The task: find the strain along [001] under uniaxial stress at which Zn2SeS (P-4m2) has a mean nearest-neighbour distance of 2.4077 Å, within 0.0004 Å. We calculate with PET-OMat-S in UPET. We treat the settings as a discrete list: -1.2, 0, +1.2 and +2.4 %. A run at any value outside this list is not possible.

At -1.2 %, our first run yields 2.3995 Å. The last value is too low, and stretching a crystal usually moves its atoms apart. So we step to 0 %, where the calculation returns 2.4020 Å.

A straight line through the last two runs reaches the target at about +2.7 %. The nearest available setting is +2.4 %, which gives 2.4076 Å. With this value inside the tolerance, the search is complete after three runs.